This search looks for the strain along [010] under uniaxial stress at which the mean nearest-neighbour distance of Al5CoCu (Cm) equals 2.5266 Å within 0.0006 Å. Each run is a MACE-MPA-0 calculation in MACE 0.3.16. The workflow only runs at a fixed set of settings, so I can choose among -1.2, 0, +1.2 and +2.4 % and no other values.

Starting at 0 %, I get 2.5225 Å.

At this point the result was too low. It is known that stretching a crystal usually moves its atoms apart, so the next run used +1.2 % and gave 2.5268 Å.

The value is within the tolerance, which completes the search in two runs.

By interpolation between runs, the setting for exactly 2.5266 Å is about +1.14 %.